Search among crystals of space group R3m that contain sulfur for a given bulk modulus

This search covers 10 crystals of space group R3m that contain sulfur. The target bulk modulus is 62 GPa, within 1 GPa. Candidates are calculated one after the other with PBE in the unnamed plane-wave code.

Table: mean nearest-neighbour distance for each candidate, from earlier calculations.

```
candidate    mean nearest-neighbour distance (Å)
Al2CS                                       2.04
Ge4SeS7                                     2.45
SnSeS                                       2.65
Sn4Se7S                                     2.71
TiZnCS                                      2.04
ZnHg3Se3S                                   2.52
MgBe3Te2S2                                  2.31
Cd3Hg2Se2S3                                 2.60
Hf4SeS7                                     2.57
RbLuSO                                      2.61
```

The choice uses a trend seen before in crystals of space group R3m that contain sulfur. Crystals of this kind with a larger mean nearest-neighbour distance mostly have a lower bulk modulus. ZnHg3Se3S is calculated first. The bulk modulus is 47 GPa. Too low. So the next candidate has a smaller mean nearest-neighbour distance. This is MgBe3Te2S2, at 2.31 Å. Result: 61 GPa. It matches 62 GPa within the tolerance. The search ends with this crystal.